Which pressure gives ZnAg2SnS4 (I-4) a volume per atom of 21.78 Å³, within 0.10 Å³? We answer this with LC-ωPBE calculations in the unnamed code. The answer has to come from a fixed set of settings, because runs are possible only at 0, 2, 4 and 8 GPa.

At 0 GPa, our first run yields 22.41 Å³. The last value is too high, and pressure lowers the volume per atom. So we step to 4 GPa, where the calculation returns 21.26 Å³. The last two runs, joined by a straight line, put the target at about 2.2 GPa. We take 2 GPa as the nearest setting and find 21.79 Å³. This is within the tolerance, so the search stops here.